Using SevenNet 0.13.0 and SevenNet-l3i5, the change in volume per atom of 12 iridium-doped crystals is calculated one candidate at a time until a value of -0.72 % within 0.08 % is found.

For each candidate, the distance to the site's neighbours has been obtained in earlier calculations. The values are as follows.

| candidate | crystal structure | defect | mean distance to neighbours (Å) |
|---|---|---|---|
| Co3Ru | P6_3/mmc | Ir-doped, cell of 24 atoms | 2.546 |
| Cu3Pt | Cu3Au type | Ir-doped, cell of 32 atoms | 2.625 |
| NiRuSi4 | Cmmm | Ir-doped, +3% biaxial strain in the (110) plane, cell of 24 atoms | 2.497 |
| Co | fcc | Ir-doped, cell of 27 atoms | 2.529 |
| TaNO | C2/m | Ir-doped, cell of 36 atoms | 2.019 |
| LuScTa2O8 | P2 | Ir-doped, cell of 24 atoms | 2.004 |
| Hf4Co7Ge6 | Im-3m | Ir-doped, cell of 34 atoms | 2.567 |
| Ru | fcc | Ir-doped, cell of 27 atoms | 2.706 |
| Ta2O5 | Cmmm | Ir-doped, cell of 28 atoms | 1.974 |
| Zr3Ni3Sb4 | I-43d | Ir-doped, cell of 40 atoms | 2.726 |
| LiRhF6 | R-3 | Ir-doped, cell of 32 atoms | 1.899 |
| Al2Ru | I4/mmm | Ir-doped, −0.5% biaxial strain in the (001) plane, cell of 27 atoms | 2.797 |

The choice is guided by earlier results for iridium-doped crystals, in which a larger distance to the site's neighbours mostly came with a larger change in volume per atom.

Calculation of the first candidate, Ir-doped Zr3Ni3Sb4, yields 1.01 %.

A smaller distance to the site's neighbours is sought because the last value is too high. The candidate Ir-doped TaNO (2.019 Å) is taken and gives -0.49 %.

A straight line through the last two results puts the target at a distance to the site's neighbours of about 1.911 Å. Of the remaining candidates, Ir-doped LiRhF6 comes nearest (1.899 Å) and gives -0.85 %.

From a straight line through the two most recent points, a distance to the site's neighbours of about 1.942 Å is expected to meet the target. Among those left, Ir-doped Ta2O5 (1.974 Å) is nearest, and its result is -0.76 %.

This result is close enough to -0.72 %, and the crystal is taken as the one sought. In total, four runs were made.